Pressure as a control parameter for the density of TaSbO5 (I4mm)

At which pressure does the density of TaSbO5 (I4mm) reach 5.172 g/cm³, within 0.050 g/cm³? This section answers the question with PBE calculations in CP2K. Calculations are available only at 0, 5, 10 and 20 GPa.

At 0 GPa, the starting point, the value is 4.756 g/cm³.
It is known that pressure raises the density. Given a result that is too low, the search continued with 5 GPa, which gave 4.975 g/cm³.
From a linear estimate through the last two points, the target lies at about 9.5 GPa. The next run therefore uses 10 GPa and gives 5.195 g/cm³.
The target of 5.172 g/cm³ is met at 10 GPa, where the value is 5.195 g/cm³. The search required three runs.

Every run mentioned above appears in the following table, ordered as the runs were carried out.

| pressure (GPa) | density (g/cm³) |
|---|---|
| 0 | 4.756 |
| 5 | 4.975 |
| 10 | 5.195 |